Searching among single layers for a target effective hole mass

Which of these 13 single layers has an effective hole mass of 0.09 mₑ, within 0.02 mₑ? To answer that, the candidates were calculated one at a time with PBE+D3(BJ) in the unnamed plane-wave code.

From earlier calculations, the minimum direct gap of each candidate is already known:

| candidate | minimum direct gap (eV) |
|---|---|
| LuBiS2O | 0.8 |
| SnSeS | 1.0 |
| MoS2 | 1.8 |
| In2Se3 | 1.3 |
| WMoSe4 | 1.5 |
| In2TeSe | 1.2 |
| Sb2Te3 | 1.0 |
| MoSe2 | 1.6 |
| ZrHf2TiS8 | 0.6 |
| InTe | 1.7 |
| WS2 | 1.9 |
| GaInTe2 | 1.3 |
| InBi2SbTe4S2 | 0.9 |

For single layers, earlier results suggest a trend: the minimum direct gap and the effective hole mass tend to rise together, so those with a larger minimum direct gap mostly have a larger effective hole mass. This guides which one to pick. The first candidate is InTe, and its effective hole mass comes out at 3.28 mₑ. The result is above the target. I therefore moved to a crystal with a smaller minimum direct gap, namely LuBiS2O (0.8 eV), which gives 0.10 mₑ. This is close enough to the target of 0.09 mₑ, so the search ends here, after two runs.